# Finding the biaxial strain in the (0001) plane at which Al (hcp) attains a chosen in-plane stress

At what biaxial strain in the (0001) plane does Al (hcp) reach an in-plane stress of −2.3 GPa, within 0.2 GPa? I addressed this with a series of r2SCAN calculations in VASP. Calculations can be carried out only at the following settings: -1, -0.5, +0.5 and +1 %.

The initial calculation at +1 % resulted in 1.7 GPa.

The value obtained so far was too high. Since more stretching needs more tensile stress, I chose +0.5 % as the next setting, which gave 1.0 GPa.

This step went the right way but fell short, so the next run used −0.5 %. It gave −1.4 GPa.

The last two runs, joined by a straight line, point to about −0.88 %. At −1 %, the closest available setting, I obtained −2.3 GPa.

This lies within the tolerance around the target of −2.3 GPa, so I ended the search after four runs.